## Finding the biaxial strain in its plane that gives MoSe2 (single layer) a chosen mean nearest-neighbour distance

Using r2SCAN in VASP 6.6.1, we vary the biaxial strain in its plane for MoSe2 (single layer) until its mean nearest-neighbour distance comes to 2.5388 Å, within 0.0010 Å. Keep in mind that runs can be done only at -1.5, 0, +1.5 and +3 %.

Starting at -1.5 %, we get 2.5312 Å. Our value is too low. It is known that stretching a crystal usually moves its atoms apart. Following that, we try +1.5 % and obtain 2.5477 Å. A straight line through the two latest results hits the target at about -0.1 %. The closest setting is 0 %, with a result of 2.5394 Å. That is close enough to the target of 2.5388 Å, and the search stops.